The target is a surface energy of 2.5 J/m², with a tolerance of 0.1 J/m², among 13 films that contain copper. Each candidate is calculated in turn with EAM in LAMMPS. Earlier calculations give the mean nearest-neighbour distance for every candidate, as listed here.

| candidate | crystal structure | film | mean nearest-neighbour distance (Å) |
|---|---|---|---|
| CoCu2Ag(11-20) | P-6m2 | 6.5 Å | 2.511 |
| Al4Cu3(100) | C2/m | 4.4 Å | 2.522 |
| Zr2Cu(110) | C2/m | 6.0 Å | 2.730 |
| Ni2Cu7(10-10) | P-31m | 3.7 Å | 2.492 |
| CoCu5Pt(010) | Cm | 3.9 Å | 2.492 |
| Al3Cu4(100) | C2/m | 12.7 Å | 2.555 |
| Ni2Cu(100) | I4/mmm | 4.9 Å | 2.482 |
| Cu2AgPt(110) | Pmm2 | 6.6 Å | 2.565 |
| FeNiCu(11-20) | P3m1 | 3.7 Å | 2.462 |
| TiCu(110) | P4/nmm | 8.8 Å | 2.604 |
| NiCu2(100) | C2/m | 3.8 Å | 2.450 |
| Co2Ni2Cu(001) | Immm | 12.4 Å | 2.482 |
| CuPt2W(110) | P4/mmm | 7.8 Å | 2.681 |

Earlier results for films that contain copper show that those with a larger mean nearest-neighbour distance mostly have a lower surface energy. This guides the choice of candidates.

1. A first calculation for Zr2Cu(110) yields a surface energy of 1.4 J/m².
2. Too low. The search turns to Cu2AgPt(110), whose mean nearest-neighbour distance of 2.565 Å is smaller, and finds 1.6 J/m².
3. That is too low, so a crystal with a smaller mean nearest-neighbour distance comes next: NiCu2(100), with 2.450 Å. It gives 2.5 J/m².

This is the crystal that was looked for, so the search ends here.